This entry searches for the share of Sb replaced by P at which ScSb (rock salt) has a lattice parameter a of 5.6048 Å, within 0.0300 Å. All runs use PET-OMAD-S in UPET. Runs are available only at 0, 25, 50, 75 and 100 %.

At 25 %, the first run gives 5.6845 Å. The result is too high. One point does not give a direction. So the next run is at 75 %, giving 5.4090 Å.

A straight line through the last two runs reaches the target at about 39 %. The nearest setting available is 50 %. It gives 5.5549 Å. No available setting hits 5.6048 Å. Between 25 % and 50 % the result crosses the target, but both ends fall outside the tolerance. Nearest: 50 %, 5.5549 Å. Straight-line estimate: about 40 %.